Using PBE in the unnamed code, the maximum zone-centre phonon frequency without LO shift was computed candidate by candidate to find, among 12 crystals that contain bromine, one at 324 cm⁻¹ within 10 cm⁻¹.

Values of the mean nearest-neighbour distance from earlier calculations were available for all candidates and are given below.

| candidate | mean nearest-neighbour distance (Å) |
|---|---|
| Rb3Na2Br5 (I4/mmm) | 3.22 |
| Ca2BrCl3 (P-6m2) | 2.70 |
| Ag3HBr2 (P-3m1) | 2.61 |
| Mg2BrCl3 (P-6m2) | 2.47 |
| Zn2BrCl3 (P-6m2) | 2.42 |
| Cs2AlCuBr6 (Fm-3m) | 2.84 |
| Hf2Si2PBr (P4mm) | 2.66 |
| InTlBrCl (P4mm) | 3.27 |
| CsAlBrF2 (Imm2) | 2.23 |
| CsBa2AsBr2 (P-6m2) | 3.44 |
| BiSb2I2Br (P2_1) | 3.02 |
| Cu3IBr2 (P-3m1) | 2.75 |

Previous results on crystals that contain bromine showed the mean nearest-neighbour distance and the maximum zone-centre phonon frequency without LO shift mostly moving in opposite directions, those with a larger mean nearest-neighbour distance having a lower maximum zone-centre phonon frequency without LO shift. This guided the search. The search started with BiSb2I2Br and obtained 149 cm⁻¹. This result was too low, so a crystal with a smaller mean nearest-neighbour distance was taken next: Hf2Si2PBr, with 2.66 Å, gave 330 cm⁻¹. This crystal was accordingly the one sought, and no further candidates were examined after two runs.